The aim was to find the biaxial strain in the (001) plane that brings the volume per atom of W3MoSi7Ge (Cm) to 14.54 Å³, within a tolerance of 0.03 Å³, on the basis of SevenNet-l3i5 calculations carried out in SevenNet 0.13.0. Runs can be carried out only at 0, +1.2, +2.4 and +3.6 %, with no intermediate settings.

We began at 0 %, which yields 13.93 Å³.

It is known that stretching a crystal usually gives it more volume. As the value reached so far is too low, the search moves to the side this points to, where +1.2 % gives 14.13 Å³.

A straight line through the last two runs reaches the target at about +3.7 %. The nearest available setting is +3.6 %, which gives 14.54 Å³.

The value is within the tolerance, which ends the search.

The following table gathers the complete set of runs from the preceding discussion, ordered as they were made.

| strain (%) | volume per atom (Å³) |
|---|---|
| 0 | 13.93 |
| 1.2 | 14.13 |
| 3.6 | 14.54 |